**Selecting a candidate by Young's modulus from crystals of space group P3m1**

Using SevenNet with SevenNet-l3i5, 11 crystals of space group P3m1 are screened one at a time for a Young's modulus of 58.80 GPa, within 10.00 GPa.

The table below lists the volume per atom of each candidate, taken from earlier calculations.

| candidate | volume per atom (Å³) |
|---|---|
| MgHg2SeS2 | 27.0 |
| MgCd5Se3S3 | 27.5 |
| Si5GeSn2 | 24.5 |
| ZrMoCN | 11.9 |
| Si2Ge3Sn | 24.2 |
| HfNbCN | 11.7 |
| CoIrRu | 13.4 |
| LiGaS2 | 22.1 |
| Si2GeSn3 | 28.3 |
| Cd2HgSeS2 | 27.7 |
| CoNiRuSi6 | 13.6 |

For crystals of space group P3m1, earlier results link a larger volume per atom to a lower Young's modulus in most cases. The choice of candidates follows that trend.

Run 1: LiGaS2, with 15.68 GPa. With the result too low, the search moves to CoNiRuSi6, whose volume per atom is 13.6 Å³, a smaller value. It yields 62.96 GPa. The crystal meets the requirement, so no further candidates are checked. Total: two runs.